# How we set the minimum direct gap of Na3IO (Pm-3m) by changing the biaxial strain in the (001) plane

We used GPAW 26.7.0 with HSE06@PBE to work out which biaxial strain in the (001) plane gave Na3IO (Pm-3m) a minimum direct gap of 3.60 eV, allowing 0.01 eV either way. All the crystal structures had been relaxed beforehand with PBE, and those were the structures the calculations used. Only the settings -2.4, -1.2, 0, +1.2 and +2.4 % are admissible for the calculations.

At 0 %, the starting point, the calculation gave 3.48 eV. The value so far was too low. One point could not tell us the direction, so a second run at −1.2 % was needed, and it gave 3.54 eV. The linear estimate from the last two runs put the target at about −2.4 %, so we went to −2.4 %, the nearest available setting. That gave 3.60 eV. This result was close enough to the target of 3.60 eV, and the search ended after three runs.

The runs we described are gathered here in the order in which we carried them out.

```
strain (%)  minimum direct gap (eV)
0                              3.48
−1.2                           3.54
−2.4                           3.60
```